Finding the strain along [001] under uniaxial stress at which Sb2O3 (Pccn) reaches a chosen density

The aim here is to find the strain along [001] under uniaxial stress at which the density of Sb2O3 (Pccn) reaches 6.07 g/cm³, within 0.01 g/cm³. This is done with calculations using PBEsol in VASP. No settings other than -2.25, -1.5, -0.75 and 0 % can be used in the calculations.

At 0 %, the first calculation gives 5.98 g/cm³. The current result is too low. From physics it is known that stretching a crystal usually lowers its density. Following this, the next run used −1.5 % and gave 6.04 g/cm³.

Following a straight line through the last two points, the target should be reached at about −2.25 %. At −2.25 %, the closest setting available, the result is 6.07 g/cm³. This is within the tolerance of the target, so the search ends here.